Calculations with PBEsol in VASP are used to find the biaxial strain in the (001) plane that brings the volume per atom of YSc2InN4 (P2/m) to 12.73 Å³, within 0.02 Å³. Calculations can be done at 0, +0.75, +1.5 and +2.25 % and at no other setting.

At 0 %, the first run gives 12.32 Å³. It is known that stretching a crystal usually gives it more volume. With the current value too low, the search continues at +0.75 %, which yields 12.46 Å³. By a linear estimate from the last two runs, the target lies at about +2.20 %. The next run is at +2.25 %, the nearest available setting, and gives 12.74 Å³. With this value the target of 12.73 Å³ is met, and no further run is needed.